The aim is to find, among 11 crystals that contain calcium, one with a refractive index of 1.60 to within 0.03. Each candidate is calculated in turn with PBE in VASP 6.6.1.

For each candidate, the minimum direct gap is known from earlier calculations and is shown below.

```
candidate,structure,minimum direct gap (eV)
CaHfO3,cubic perovskite,4.03
BaCaZr2O6,Pmm2,3.55
CaCdF4,P4/mmm,4.24
Ca3ZnO4,R-3m,3.09
Ca2ZrTiO6,I4/m,2.87
CaMgF4,Cmmm,6.67
CaZn3S4,Amm2,1.98
Ba3CaF8,Pm-3m,6.22
Ca2ZrTiO6,P4mm,3.05
K2CaC2O6,R-3m,4.35
CaTi2PbO6,I4mm,2.29
```

Earlier results for crystals that contain calcium show that those with a larger minimum direct gap mostly have a lower refractive index. This guides the choice of candidates.

The calculation for CaTi2PbO6, the first candidate, yields a refractive index of 2.35.

To bring the value down, the next candidate has a larger minimum direct gap. This is Ba3CaF8 at 6.22 eV, giving 1.53.

The value is short of the target, so we pick K2CaC2O6, whose minimum direct gap is smaller at 4.35 eV. The calculation gives 1.59.

The result is close enough to 1.60, and this crystal completes the search.